You wanted to know which of the 8 films that contain mercury has an electron affinity of 4.01 eV, within 0.02 eV. Since the electron affinity has to be calculated for one candidate at a time, I ran them one after another with LDA in CP2K. The geometries come from an earlier relaxation with r2SCAN, not from these calculations. The following table gives the band gap of all the candidates, as found in earlier calculations.

| candidate | crystal structure | film | band gap (eV) |
|---|---|---|---|
| MgHgTe2(11-20) | R3m | 6.9 Å | 1.4 |
| ZnHg4Te5(11-20) | R3m | 6.8 Å | 1.0 |
| Zn2Cd2HgS5(11-20) | R3m | 4.0 Å | 2.1 |
| Cd2HgTe2S(010) | Imm2 | 8.9 Å | 0.7 |
| ZnCdHgTe3(100) | Imm2 | 6.7 Å | 1.2 |
| CdHg2Te2Se(11-20) | P3m1 | 9.2 Å | 0.9 |
| CdHg4Te5(100) | I-4m2 | 9.2 Å | 0.8 |
| Hg5TeSe4(100) | I-4m2 | 4.4 Å | 1.1 |

For films that contain mercury, earlier results show the band gap and electron affinity mostly move in opposite directions: where the band gap is larger, the electron affinity is mostly smaller. That guided the choice. The first candidate was ZnHg4Te5(11-20), with an electron affinity of 4.14 eV. That is too high, so next I took a crystal with a larger band gap: ZnCdHgTe3(100), whose band gap is 1.2 eV. It gave 4.01 eV. This is therefore the crystal the search was meant to find, reached after two runs.